**Finding a target density among crystals that contain silicon**

It is to be determined which of 13 crystals that contain silicon reaches a density of 3.7 g/cm³, with a tolerance of 0.4 g/cm³. The calculations are run one candidate at a time in VASP 6.6.1, with TPSS. The table below gives the known mean atomic mass of every candidate.

| candidate | mean atomic mass (u) |
|---|---|
| Ti3TaSi4 (Pmmm) | 55 |
| Si5Ge (I-4m2) | 36 |
| Si3C (P3m1) | 24 |
| TaIrSi2 (Pmc2_1) | 107 |
| MgSiAs2 (I-42d) | 51 |
| VSi2 (P6_422) | 36 |
| Ru3WSi2 (P4/mmm) | 91 |
| Mg6SiGe2 (Immm) | 35 |
| Au3Si (Fm-3m) | 155 |
| Y2Si2O7 (C2/m) | 31 |
| NbRu3Si2 (P4/mmm) | 75 |
| Hf3Si3N8 (R3) | 52 |
| NbSi (Cmmm) | 60 |

Earlier results for crystals that contain silicon show that those with a higher mean atomic mass mostly have a higher density. This was used to guide the choice of candidates.

Mg6SiGe2 is calculated first, and its density comes out as 2.7 g/cm³. Since the value is too low, a higher mean atomic mass is looked for. MgSiAs2 (51 u) is chosen and gives 3.5 g/cm³. This crystal matches the target of 3.7 g/cm³ within the tolerance and is taken as the result of the search.